### Searching crystals that contain gallium for a given band gap

Which of these 11 crystals that contain gallium has a band gap of 1.4 eV, within 0.2 eV? We find out by calculating band gap for one candidate after another with rSCAN in GPAW. Before any of this, the crystal structures were relaxed using r2SCAN. We start from the mean atomic mass of each candidate, which is already known:

| candidate | structure | mean atomic mass (u) |
|---|---|---|
| NaGaO2 | P6_3/mmc | 31.18 |
| ScAl2GaSb4 | P4/mmm | 81.96 |
| AlGa4As5 | Imm2 | 68.05 |
| GaN | rock salt | 41.87 |
| GaP | zinc blende | 50.35 |
| Ga3InAs4 | P-43m | 77.96 |
| Al2GaInSb4 | P3m1 | 90.69 |
| GaF3 | R-3c | 31.68 |
| GaInSe2 | I222 | 85.62 |
| Al2GaIn3N6 | Cm | 46.02 |
| ScGaO3 | R3c | 32.54 |

Looking at earlier results for crystals that contain gallium, we see that a higher mean atomic mass usually comes with a smaller band gap. That tells us where to look. The first candidate is Al2GaInSb4, which gives 0.3 eV. Too low. Next is Ga3InAs4, whose mean atomic mass is lower at 77.96 u, and it gives 0.6 eV. The linear estimate from the last two results says mean atomic mass should be about 44.01 u. We take Al2GaIn3N6, with 46.02 u, the closest left, and get 1.3 eV. This one meets the target of 1.4 eV within the tolerance, which makes it the crystal we were after.